Out of 13 sheets that contain lead, the aim was to find one with an electron affinity of 3.929 eV, allowing 0.080 eV. Candidates were calculated one after another with LDA in GPAW. We took the crystal structures as previously relaxed with rev-vdW-DF2. Earlier calculations had given the band gap for every candidate. These values are collected in the following table.

| candidate | form | band gap (eV) |
|---|---|---|
| Sn2PbO3 | 2 layers | 1.36 |
| PbSe | 4 layers | 0.78 |
| PbHClO | 2 layers | 2.72 |
| SnPbBr4 | 2 layers | 2.04 |
| BaSn2PbF8 | single layer | 4.35 |
| MgPbO2 | 4 layers | 1.93 |
| PbI2 | 2 layers | 2.29 |
| CdPbBr4 | 2 layers | 2.73 |
| PbCl2 | parallel, Cl over Cl | 2.83 |
| PbBi2Te4 | parallel, Te over Bi | 0.67 |
| PbSeO3 | 2 layers | 3.10 |
| GePbPBr | 2 layers | 0.52 |
| PbBr2 | parallel, Br over Pb | 2.49 |

The choice was guided by earlier results for sheets that contain lead: among them, a larger band gap mostly came with a smaller electron affinity. The first candidate was PbBi2Te4, whose electron affinity came out as 4.683 eV. The last value exceeded the target, so Sn2PbO3, with its larger band gap of 1.36 eV, was calculated next, giving 3.337 eV. According to a straight line through the two latest points, the target corresponded to a band gap near 1.06 eV. We chose PbSe, whose band gap of 0.78 eV came closest, and obtained 3.927 eV. The result was within the tolerance of the target, which identified this crystal as the one sought.